# Setting the mean nearest-neighbour distance of Ti2Mo2CN (I-4m2) through the choice of biaxial strain in the (100) plane

Which biaxial strain in the (100) plane gives Ti2Mo2CN (I-4m2) a mean nearest-neighbour distance of 2.0377 Å, within 0.0010 Å? Runs with PBE in the unnamed code settle it. Runs can be done only at -1.2, 0, +1.2 and +2.4 %.

The first run, at +2.4 %, gives 2.0416 Å. So far the result is too high, and stretching a crystal usually moves its atoms apart. The search therefore moves to 0 % and obtains 2.0287 Å. A straight line through the last two results points to roughly +1.7 %. We take +1.2 %, the nearest setting available, and get 2.0345 Å. No setting reaches the target 2.0377 Å within the tolerance. The target lies between the results for the neighbouring settings +1.2 % and +2.4 %, and the closer one is +1.2 % with 2.0345 Å. Linear interpolation puts the target at about +1.7 %.

The following table gives every run described above, listed in the order of execution.

```
strain (%)  mean nearest-neighbour distance (Å)
2.4                                      2.0416
0                                        2.0287
1.2                                      2.0345
```